Matching a wanted minimum direct gap within a set of crystals of three elements

The search covered 12 crystals of three elements, and the aim was a minimum direct gap of 2.11 eV, within 0.20 eV. The minimum direct gap was obtained for each candidate in turn with mBJ in VASP. Before these calculations, the structures had been relaxed with a different method, r2SCAN.

The values of the mean atomic mass, known in advance for each candidate, are collected below.

```
candidate,mean atomic mass (u)
InAuS2 (R-3m),94
MgZn2S3 (R3m),42
AlB2N3 (P3m1),15
Sc2Ti2O7 (Fd-3m),27
SiCO4 (I4_1md),17
Ge3N2O3 (Cmc2_1),37
ScInN2 (C2/m),47
La2H2C (I-4m2),58
LaTlS2 (R-3m),102
TaNb5N6 (Cm),61
ScInO3 (R32),42
ZrHfO4 (R-3m),56
```

For crystals of three elements, earlier work had found that the minimum direct gap tended to be smaller when the mean atomic mass was higher. This served as a guide in choosing candidates.

Starting with SiCO4, the calculation gave 6.67 eV. The value lay above the target. The next candidate therefore had a higher mean atomic mass: InAuS2, with 94 u, which gave 2.11 eV. This result met the target of 2.11 eV within the tolerance, so the crystal sought had been identified after two runs.